**Searching crystals of space group P6/mmm for a given Drude plasma energy**

Among 11 crystals of space group P6/mmm we look for a crystal whose Drude plasma energy is 4.891 eV to within 0.200 eV. Each candidate is calculated separately with PBEsol, using the unnamed plane-wave code.

For each candidate, the table lists the volume per atom obtained in earlier calculations.

```
candidate  volume per atom (Å³)
LaRu2                    21.936
BaAu2                    27.190
ZrC2                      9.394
LiCu2                    12.166
TaP2                     14.298
LaCu2                    19.766
LaRh3B2                  13.357
Cu2Mo                    12.592
NiGe                     13.781
PdSn                     20.125
AlP2                     15.025
```

For crystals of space group P6/mmm, earlier results suggest that a larger volume per atom usually comes with a lower Drude plasma energy, so the choice follows that trend. The calculation for LaRu2, the first candidate, gives a Drude plasma energy of 4.404 eV. The last value is too low. Choosing a smaller volume per atom leads to PdSn, with a volume per atom of 20.125 Å³, which gives 5.013 eV. With a result this close to 4.891 eV, this crystal is the one looked for, and the search is complete.